For AlF3 (R-3c), the pressure giving a basal-plane lattice thermal conductivity at 300 K of 17 W/(m K) within 1 W/(m K) is located by calculations with PET-MAD-S 1.6+D3(BJ) in UPET 0.3.1. Runs can be performed at 0, 2.5, 5 and 10 GPa, and at no other setting.

The first run, at 10 GPa, gives 26 W/(m K). The first run used the extreme setting at one end of the available range, and its value was already too high. Only settings on one side of it could therefore bring the value down, and the next run used 5 GPa, which gave 22 W/(m K). From a straight line through the two latest runs, the target lies at about -1.2 GPa. The nearest setting available is 0 GPa. It gives 17 W/(m K). This lies within the tolerance of the target value, and the search ends here.